### Search over pressure for a set lattice parameter b of SiGe6C5 (Cm)

The task is to find the pressure for which the lattice parameter b of SiGe6C5 (Cm) equals 2.9766 Å, allowing 0.0050 Å. Runs are done with PBEsol in the unnamed code. Calculations are limited to the settings 0, 4, 8 and 12 GPa.

At 0 GPa the result is 3.0701 Å. 4 GPa next, because the value is too high and pressure usually shortens the lattice parameters. Result: 3.0361 Å. From a linear estimate the target lies at about 11.0 GPa. The run at 12 GPa, as near as is available, gives 2.9783 Å. This is close enough to 2.9766 Å, so the search ends here, after three runs.